### Selecting a crystal by formation energy from crystals of space group P4mm

Of 11 crystals of space group P4mm, one is sought whose formation energy comes to -0.517 eV/atom, within 0.070 eV/atom. Each candidate is calculated in turn with PBEsol in VASP 6.6.1.

Each candidate's mean nearest-neighbour distance, as found in earlier calculations, appears in the table below.

\begin{tabular}{lr}
\hline
candidate & mean nearest-neighbour distance (Å) \\
\hline
TaAlCu2 & 2.5537 \\
Y2ScInN4 & 2.2766 \\
CoPdSi2 & 2.3301 \\
Cs2Sn2Br3Cl3 & 2.9968 \\
Sc2CoNiO6 & 1.8919 \\
AlGaNi2Cu2Ru2 & 2.4779 \\
Fe2Co3Cu2Pt7 & 2.6187 \\
AlBiO3 & 1.9327 \\
ZrTaZnPt & 2.7806 \\
Ni2Pt2SiGe & 2.3409 \\
CoCu2Pt & 2.5075 \\
\hline
\end{tabular}

The search is guided by a trend seen in earlier results for crystals of space group P4mm: where the mean nearest-neighbour distance is larger, the formation energy is mostly higher as well. The calculation for Y2ScInN4 comes first and yields -1.381 eV/atom. Too low, so the search moves to a larger mean nearest-neighbour distance. The choice is Fe2Co3Cu2Pt7, with 2.6187 Å, which gives -0.135 eV/atom. The last two results, joined by a straight line, call for a mean nearest-neighbour distance near 2.5138 Å. Among those left, CoCu2Pt (2.5075 Å) is closest. It gives 0.001 eV/atom. The result for CoCu2Pt moved away from the target, against the rule of thumb, so the mean nearest-neighbour distance is not all that counts. Since the value lies above the target, CoPdSi2 is chosen next for its smaller mean nearest-neighbour distance of 2.3301 Å. It yields -0.541 eV/atom. This is the crystal that was looked for, and the search stops here.